For PbSe (rock salt), we search for the biaxial strain in the (001) plane that gives a mean nearest-neighbour distance of 3.048 Å, within 0.001 Å, using PBEsol as implemented in VASP 6.6.1. We compute this quantity only at 0, +0.75, +1.5 and +2.25 %.

We start at +2.25 % and obtain 3.040 Å. Because the first run sits at an extreme setting and its value falls short of the target, every remaining candidate lies on one side. The next run uses +0.75 % and yields 3.048 Å. The result meets the tolerance, and no further runs are needed.